For Mn3Ni2PtSb3 (P3m1), we look for the biaxial strain in the (0001) plane that brings the density to 9.030 g/cm³, allowing a tolerance of 0.010 g/cm³. Each run is a calculation with PBEsol in VASP. We should keep in mind that runs can only be made at the following settings: -3, -2, -1 and 0 %.

Starting at 0 %, we find 8.938 g/cm³. The value so far is too low. Since stretching a crystal usually lowers its density, the next setting should lie on the side this indicates, and so we take −1 %, which gives 9.029 g/cm³. That lies within the tolerance of the target, so the search ends here.